To find which of 9 crystals of space group P4_2/mnm has a minimum optical phonon frequency within 5.0 cm⁻¹ of 104.3 cm⁻¹, I calculated the candidates in turn with PBEsol, using the unnamed code.

The table below gives the mean atomic mass of each candidate, known before the search.

\begin{tabular}{lr}
\hline
candidate & mean atomic mass (u) \\
\hline
BeO & 12.51 \\
MgTe & 75.95 \\
MgO & 20.15 \\
SiO2 & 20.03 \\
LuPd4P2 & 94.66 \\
Ga3Os & 99.85 \\
ZrO2 & 41.07 \\
SnO2 & 50.24 \\
MgCu4P2 & 48.63 \\
\hline
\end{tabular}

I chose with one rule in mind: for crystals of space group P4_2/mnm, earlier results show the mean atomic mass and the minimum optical phonon frequency mostly move in opposite directions, so a higher mean atomic mass points to a lower minimum optical phonon frequency.

1. For LuPd4P2, my first calculation, I got 43.0 cm⁻¹.
2. As the last result was too low, the search moved to a lower mean atomic mass and took MgTe (75.95 u), giving 12.7 cm⁻¹.
3. MgTe moved the result away from the target despite its mean atomic mass, which shows that mean atomic mass isn't the whole story. The search went on from there. As the last result was too low, the search moved to a lower mean atomic mass and took SiO2 (20.03 u), giving 215.9 cm⁻¹.
4. From a linear estimate based on the last two results, the target should be near a mean atomic mass of 50.74 u. The closest remaining candidate is SnO2, at 50.24 u, which gave 103.4 cm⁻¹.

So this one fits, and I did not need to look further.